**Screening crystals that contain platinum for a given mean nearest-neighbour distance**

Target: a mean nearest-neighbour distance of 2.647 Å, within 0.020 Å. Candidates: 13 crystals that contain platinum. Method: HSE06 in the unnamed plane-wave code, one candidate per run. The following table gives the mean atomic mass of each candidate, known before the search.

| candidate | structure | mean atomic mass (u) |
|---|---|---|
| PtSn2 | Pnnm | 144 |
| CuPt | P4/mmm | 129 |
| CoPtH6 | R-3 | 33 |
| NbPt2 | I4/mmm | 161 |
| NiPt | CsCl type | 127 |
| Al4AgAu2Pt | P2_1 | 101 |
| CdPt3 | Cu3Au type | 174 |
| Pt4Mo | I4/m | 175 |
| LiPt8 | I4/mmm | 174 |
| ZrPtGe2 | P4/nmm | 108 |
| Ni2Pt2SiGe | P4mm | 101 |
| InPt7 | Fm-3m | 185 |
| Ca2LiPt | R3m | 71 |

Earlier results for crystals that contain platinum show that those with a higher mean atomic mass mostly have a larger mean nearest-neighbour distance. This guides the choice of candidates.

Run 1: CoPtH6, with a mean nearest-neighbour distance of 1.655 Å. Below target, so the next candidate is Pt4Mo, with a higher mean atomic mass of 175 u. It gives 2.730 Å. By a linear estimate, the target corresponds to a mean atomic mass of about 164 u. Among the remaining crystals, NbPt2 at 161 u is closest. It gives 2.737 Å. NbPt2 moved the value away from the target. The mean atomic mass is therefore not the only factor, and the search continues. Since the value is above the target, the search moves to a lower mean atomic mass. PtSn2, at 144 u, yields 2.680 Å. A straight line through the two latest results gives a mean atomic mass of about 134 u. CuPt comes nearest with 129 u, and its result is 2.649 Å. The crystal meets the criterion, so no further candidate is needed. Total: five runs.